The task is to find the strain along [001] under uniaxial stress at which the density of Hf5C2N3 (I4/mmm) reaches 13.513 g/cm³, within 0.020 g/cm³. Calculations with PBEsol in VASP 6.6.1 answer it. Only -2.4, -1.2, 0, +1.2 and +2.4 % can be used. Other settings are not available for runs.

At 0 %, the first calculation gives 13.616 g/cm³. So far the result is too high. Since stretching a crystal usually lowers its density, the search moves to +1.2 %. That run gives 13.501 g/cm³. This is within the tolerance. The search ends.